This search looked for the biaxial strain in the (0001) plane that brought the band gap of MgH2O2 (P-3m1) to 4.339 eV, with a tolerance of 0.020 eV, using PBE+D3(BJ) in GPAW 26.7.0. Only the settings 0, +1, +2 and +3 % were available for the runs.

At 0 %, the first run gave 4.535 eV. A value that was too high came from the first run, which had used the setting at the end of the range. The search therefore continued with +1 % on the only side left, and this run gave 4.461 eV.

From the last two runs, a linear estimate placed the target near +2.6 %. The nearest available setting, +3 %, gave 4.306 eV. Because the target lay between the results for +1 % and +3 %, the search continued at +2 %. This gave 4.385 eV. No setting satisfied the tolerance. The results for the neighbouring settings +2 % and +3 % enclosed the target of 4.339 eV, and the closer one was for +3 %, at 4.306 eV. A straight line through both results crossed the target at about +2.6 %.

The table below lists every run described above, in the order in which it was carried out.

| strain (%) | band gap (eV) |
|---|---|
| 0 | 4.535 |
| 1 | 4.461 |
| 3 | 4.306 |
| 2 | 4.385 |